Finding a prescribed electron affinity within films with (111) faces

Which of 12 films with (111) faces has an electron affinity of 2.752 eV, to within 0.200 eV? To answer this, the electron affinity is calculated for one candidate at a time, with r2SCAN in the unnamed plane-wave code.

For each candidate, the band gap is already known from previous calculations. These values are collected below.

| candidate | crystal structure | film | band gap (eV) |
|---|---|---|---|
| C(111) | diamond | 12.4 Å, H-capped | 3.1 |
| Ca3Cl2F4(111) | – | 9 Å, Cl at the surface | 6.2 |
| Cs2SnCl6(111) | Fm-3m | 6.2 Å | 3.5 |
| Cd3Cl2F4(111) | – | 10 Å, Cl at the surface | 3.6 |
| YB6(111) | Pm-3m | 4.7 Å | 0.2 |
| Cs2TeCl6(111) | Fm-3m | 18.1 Å | 2.9 |
| Ca3Br2F4(111) | – | 9 Å, Br at the surface | 4.8 |
| Cd3Br2F4(111) | – | 10 Å, Br at the surface | 2.7 |
| Ge3Cl(111) | – | 10 Å, H-capped, Cl at the surface | 0.6 |
| Mg2C(111) | antifluorite | 9.4 Å | 0.9 |
| Ge3F(111) | – | 10 Å, H-capped, F at the surface | 0.5 |
| CaF2(111) | fluorite | 18.8 Å | 7.6 |

The choice is guided by earlier results for films with (111) faces, in which those with a larger band gap mostly have a smaller electron affinity.

Starting with Cs2SnCl6(111), we obtain an electron affinity of 3.620 eV.

As the result lies above the target, the next choice is Cd3Cl2F4(111), with a larger band gap of 3.6 eV. It gives 5.013 eV.

The result for Cd3Cl2F4(111) moved away from the target, against the rule of thumb, so band gap is not all that counts. The search goes on. Since the value exceeds the target, the next candidate should have a larger band gap. This is Ca3Cl2F4(111), at 6.2 eV, which yields 2.780 eV.

This crystal meets the requirement, and the search is complete.